Calculations with MACE-MPA-0 in MACE 0.3.16, one candidate at a time, should find which of 10 crystals that contain indium has a maximum zone-centre phonon frequency without LO shift of 426 cm⁻¹ within 10 cm⁻¹. For each candidate, the bulk modulus is already known from earlier calculations:

| candidate | structure | bulk modulus (GPa) |
|---|---|---|
| YInN2 | P4/mmm | 148 |
| AlIn2Sb2P | I-4m2 | 51 |
| Sc5InN6 | P2/m | 188 |
| InCu3O2 | P2 | 55 |
| Ga3InSb3As | Amm2 | 46 |
| InCdSbS | R3m | 43 |
| GaIn3P4 | P-43m | 70 |
| Na5In3O4 | Cmmm | 38 |
| Mg2Ga3InO8 | R-3m | 153 |
| In2CS | P3m1 | 42 |

Earlier results for crystals that contain indium guide the search. In these crystals, the maximum zone-centre phonon frequency without LO shift is mostly higher when the bulk modulus is higher.

Starting with Sc5InN6, we find a maximum zone-centre phonon frequency without LO shift of 626 cm⁻¹. A lower bulk modulus should bring the value down, so we try YInN2 (148 GPa) and find 431 cm⁻¹. That matches the target of 426 cm⁻¹, and the search stops after two runs.